We search 12 crystals of space group P-43m for a band gap of 3.08 eV, with a tolerance of 0.09 eV, calculating one candidate at a time with PBE0 in PySCF. The crystal structures had been relaxed with PBEsol before these calculations were carried out.

Each candidate is listed below together with its mean atomic mass, which is known in advance.

```
candidate  mean atomic mass (u)
In4BiP3                   95.15
Cd4TeSe3                 101.77
AlB3As4                   44.89
GaIn3As4                  89.23
Hg4SeS3                  122.19
Cd3HgTe4                 131.03
Hg4Se3S                  133.92
Cd4Te3Se                 113.93
Si3Ge5                    55.93
Al4Sb3As                  68.52
NbCu3Se4                  74.93
Hg4Te3S                  152.15
```

Among crystals of space group P-43m, a higher mean atomic mass has mostly gone with a smaller band gap in earlier results. This helps us decide which candidate to try.

The first candidate is Cd4Te3Se, whose band gap comes out at 1.92 eV.

Since the value is too low, we try NbCu3Se4, whose mean atomic mass is lower at 74.93 u. The result is 3.07 eV.

This crystal meets the requirement, so no further candidates need to be checked.